SiPbO3 (cubic perovskite): search over shear strain between [001] and [110] for a target mean nearest-neighbour distance

Task: find the shear strain between [001] and [110] at which the mean nearest-neighbour distance of SiPbO3 (cubic perovskite) reached 2.042 Å, within 0.001 Å. Calculations were run with MACE-MPA-0 in MACE. Only the settings 0, +2.25, +4.5 and +6.75 % were available for runs.

The first run, at +6.75 %, gave 2.030 Å. The first run had used a setting at one end of the range, and its result was too low. Only settings on one side were left, so +2.25 % came next. It gave 2.038 Å.

Fitting a straight line to the last two runs gave about 0.0 %. The closest setting on hand, 0 %, was run next and gave 2.042 Å. The search ended here, since the result was inside the tolerance. Total: three runs.